Out of 12 crystals that contain selenium, one with a minimum direct gap of 1.721 eV is sought, within 0.060 eV. Each candidate is calculated in turn with revTPSS in VASP. The crystal structures were relaxed beforehand with PBEsol.

For each candidate, the mean atomic mass is already available:

```
candidate	structure	mean atomic mass (u)
Cd4Pb4SeS7	Cm	98.86
FeSe2	Pnnm	71.26
Cd3HgTe3Se	R3m	124.95
YAlSe3	R-3c	70.56
LiYSe2	R-3m	63.45
ZnPb3Se4	P3m1	125.36
Zn2Hg3Se2S3	R3m	98.67
Zn5SeS4	R3m	53.41
GaAgSe2	I-42d	83.88
MgCdSe2	P3m1	73.66
MgZn3Se4	R3m	67.04
LaInTeSe	R3m	115.08
```

For crystals that contain selenium, earlier results show that the minimum direct gap is mostly smaller where the mean atomic mass is higher. This helps in choosing which candidate to try.

First comes LiYSe2, with a minimum direct gap of 2.725 eV.

That is too high, so the next candidate has a higher mean atomic mass: Zn2Hg3Se2S3, with 98.67 u. It gives 0.207 eV.

A linear estimate through the last two points gives a mean atomic mass of about 77.49 u. The nearest candidate still untried is MgCdSe2, at 73.66 u, and it gives 1.624 eV.

A straight line through the last two results reaches the target at a mean atomic mass near 71.95 u. Next is FeSe2, closest at 71.26 u, which gives 1.085 eV.

For FeSe2 the value went the wrong way, contrary to the rule of thumb. The mean atomic mass alone does not decide the outcome, and the search continues. Since the value is too low, MgZn3Se4 is chosen next for its lower mean atomic mass, 67.04 u. It gives 1.698 eV.

This crystal meets the target, which ends the search after five runs.